**The biaxial strain in the (0001) plane at which InAlN2 (R-3m) attains a prescribed band gap**

Calculations with optB88-vdW, carried out in SIESTA, are used to find the biaxial strain in the (0001) plane at which InAlN2 (R-3m) has a band gap of 1.47 eV, to within 0.01 eV. At settings other than -0.5, 0, +0.5 and +1 %, no runs could be done.

At 0 %, the first calculation yields 1.54 eV. This value is too high. Since a single run does not indicate in which direction to proceed, a second run is made at +0.5 %. It gives 1.46 eV. The result therefore agrees with the target of 1.47 eV within the tolerance, and no further run is needed. Between the runs, exactly 1.47 eV is reached at an interpolated setting of about +0.438 %.